The task: among 12 crystals that contain hafnium, find a crystal with a density of 13.65 g/cm³, within 0.30 g/cm³. VASP with PBE calculates one candidate after another.

For every candidate, we already know the mean atomic mass, listed here:

<table>
<tr><th>candidate</th><th>mean atomic mass (u)</th></tr>
<tr><td>Hf3Ta2F (P-3m1)</td><td>152.73</td></tr>
<tr><td>Lu3Hf2F (P6/mmm)</td><td>150.15</td></tr>
<tr><td>HfAu2 (I4/mmm)</td><td>190.81</td></tr>
<tr><td>HfBiH2 (P6_3/mmc)</td><td>97.37</td></tr>
<tr><td>Mg2HfC2 (P-3m1)</td><td>50.22</td></tr>
<tr><td>HfAl2N3 (P6_3mc)</td><td>45.75</td></tr>
<tr><td>Hf2O3 (P2_12_12)</td><td>81.00</td></tr>
<tr><td>Hf5F (P-43m)</td><td>151.91</td></tr>
<tr><td>Hf2Ti2Ge3 (P-6m2)</td><td>95.80</td></tr>
<tr><td>Hf4C (I4/m)</td><td>145.19</td></tr>
<tr><td>HfMoTe5 (F-43m)</td><td>130.35</td></tr>
<tr><td>Hf2SnS2 (P-3m1)</td><td>107.96</td></tr>
</table>

The choice follows a trend from earlier results for crystals that contain hafnium: those with a higher mean atomic mass mostly have a higher density.

We begin with Hf5F and obtain 10.37 g/cm³.

A higher mean atomic mass should raise the value, so we try HfAu2 (190.81 u) and find 16.99 g/cm³.

Since the value is too high, we choose Hf3Ta2F, with a lower mean atomic mass of 152.73 u. The calculation gives 13.75 g/cm³.

So the search ends here, with the crystal it looks for.